Among 11 films with (11-20) faces, the crystal with an electron affinity of 3.5 eV, within 0.1 eV, was searched for by calculating candidates individually with PBE+rVV10L in VASP. The crystal structures used in these calculations had previously been relaxed with PBEsol. Earlier calculations provide the band gap of each candidate. These are collected in the following table.

```
candidate           crystal structure                    film  band gap (eV)
MgSnN2(11-20)                     R3m                   6.8 Å            0.4
InN(11-20)                   wurtzite                   7.1 Å            0.5
Ge(11-20)                    P6_3/mmc         4.0 Å, H-capped            2.7
ZrSiC2(11-20)                     R3m                   6.6 Å            0.7
Pb2SeS(11-20)                    R-3m                   8.5 Å            1.1
PtTeS(11-20)                     P3m1                   3.8 Å            0.7
SrMg4PbC2O2(11-20)                  –  8 Å, Pb at the surface            0.5
MgTiBi2O6(11-20)                  R-3                  11.3 Å            2.0
SiC3(11-20)                       R3m                   5.6 Å            0.5
InAlN2(11-20)                    P3m1                   9.9 Å            1.0
BeGeAs2(11-20)                    R3m                   7.6 Å            0.2
```

Among films with (11-20) faces, earlier results show that a larger band gap generally goes with a smaller electron affinity. This trend guided the choice of candidates.

1. PtTeS(11-20) was calculated first, with an electron affinity of 3.9 eV.
2. To lower the value, a candidate with a larger band gap was selected. Pb2SeS(11-20), with 1.1 eV, gave 3.5 eV.

As the value lies within the tolerance, this is the crystal sought, found after two runs.